Using PBE0@PBE in GPAW 26.7.0, I calculate the ionisation energy of 14 films that contain barium one by one until one comes to 8.5 eV, within 0.1 eV. For the structures themselves I relied on a prior relaxation with PBEsol.

For each candidate, the band gap is known from earlier work, and I collect the values in the following table.

| candidate | crystal structure | film | band gap (eV) |
|---|---|---|---|
| Ba2LaSbO6(010) | C2/m | 9.1 Å | 4.31 |
| BaCaF4(11-20) | R-3m | 10.3 Å | 8.08 |
| BaLiTeF(100) | P4/nmm | 4.5 Å | 3.65 |
| BaAg2S2(11-20) | P-3m1 | 4.3 Å | 3.04 |
| BaPbH2Cl2(100) | – | 9 Å, Pb at the surface | 3.63 |
| BaCdTe2(110) | – | 10 Å, Cd at the surface | 1.57 |
| BaHfS3(11-20) | P3m1 | 6.7 Å | 3.71 |
| BaZnF4(110) | Cmc2_1 | 8.0 Å | 7.74 |
| BaCSNCl(010) | P2_1/m | 9.1 Å | 5.94 |
| BaSrH2Cl2(100) | – | 9 Å, Sr at the surface | 5.89 |
| BaCaH2Cl2(100) | – | 9 Å, Ca at the surface | 5.91 |
| BaS(110) | rock salt | 13.7 Å | 3.55 |
| BaCl2(010) | Pnma | 9.3 Å | 7.06 |
| Ba2HfO4(001) | I4/mmm | 13.3 Å | 4.76 |

I choose the candidates using a trend from earlier results: among films that contain barium, the ionisation energy is mostly higher where the band gap is larger.

My first calculation is for BaSrH2Cl2(100), which gives 6.7 eV.

I need a higher value, so I go to a crystal with a larger band gap. For BaCaF4(11-20), with 8.08 eV, I get 8.5 eV.

This is the crystal I was after, which ends the search.